**The pressure at which LiCu2Si (Heusler) reaches a chosen elastic constant C12**

Using PET-OMAD-S in UPET 0.3.1, we calculate the elastic constant C12 of LiCu2Si (Heusler) at several values of the pressure until it reaches 179 GPa, within 4 GPa. Here the available settings are 0, 5, 10, 15 and 20 GPa, and results exist for no others.

We begin at 10 GPa and obtain 137 GPa.

The result falls short of the target, and one run cannot tell us which way to go. A second run at 15 GPa gives 157 GPa.

A linear estimate based on the last two runs gives about 20.5 GPa. The nearest possible setting, 20 GPa, yields 178 GPa.

This is within the tolerance, so the search ends here after three runs.

Each run mentioned above appears once in the table that follows, in the order it was done.

| pressure (GPa) | C12 (GPa) |
|---|---|
| 10 | 137 |
| 15 | 157 |
| 20 | 178 |